Control of the strain along [001] under uniaxial stress to set the band gap of SnS (Cmcm)

The target is a band gap of 0.510 eV ± 0.020 eV for SnS (Cmcm). The strain along [001] under uniaxial stress is varied and each setting is evaluated with mBJ in VASP. Crystal structures were relaxed beforehand with rev-vdW-DF2. Calculations are available only at the following settings: -2.4, -1.2, 0, +1.2 and +2.4 %.

The search starts at 0 %, giving 0.648 eV. Too high. To determine the trend, a second run is made at +1.2 %, yielding 0.786 eV. Taking the last two results as linear gives about −1.2 % for the target. The nearest available setting is −1.2 %, with 0.509 eV. The target of 0.510 eV is thus reached within tolerance after three runs.